### Finding the pressure that gives TaMo3N4 (R-3m) the wanted density

We want to find the pressure at which TaMo3N4 (R-3m) has a density of 10.657 g/cm³, give or take 0.020 g/cm³. To find it, we run r2SCAN in VASP 6.6.1. Runs exist for 0, 3, 6 and 12 GPa. Those are the only settings we can pick from.

We start at 6 GPa and get 10.744 g/cm³. The current value is too high. It is known that pressure raises the density. Following that, the next setting is 0 GPa, with a result of 10.560 g/cm³. Using a straight line through the two latest runs, we'd expect the target at about 3.2 GPa. We run the nearest setting, 3 GPa, and get 10.653 g/cm³. So the result falls within the tolerance, and the search is finished after three runs.